The task is to find, among 9 crystals of three elements, one with an elastic constant C12 of 13.5 GPa, give or take 3.0 GPa. Candidates are calculated one by one with SOGGA11 in VASP 6.6.1. For each candidate, the volume per atom has already been calculated. Those values are as follows.

```
candidate         volume per atom (Å³)
ZnSnAs2 (I-42d)                   25.5
Ba2AuP (Heusler)                  31.3
Sr2AuP (Heusler)                  28.2
Mg3BN3 (P4/mmm)                   10.7
RuSbO3 (R3c)                      11.2
Ca2AuP (Heusler)                  23.9
ScInN2 (P4/nmm)                   12.1
V2SnC (P6_3/mmc)                  14.2
ZnGeAs2 (I-42d)                   22.7
```

The choice is guided by what earlier results show for crystals of three elements: those with a larger volume per atom mostly have a lower elastic constant C12.

First up is ZnSnAs2: its elastic constant C12 comes out at 51.6 GPa.

To bring the value down, the next choice has a larger volume per atom: Ba2AuP, at 31.3 Å³, giving 8.3 GPa.

A straight line through the last two points suggests a volume per atom near 30.6 Å³. Of those left, Sr2AuP (28.2 Å³) comes closest, and yields 10.9 GPa.

This crystal is the one the search set out to find.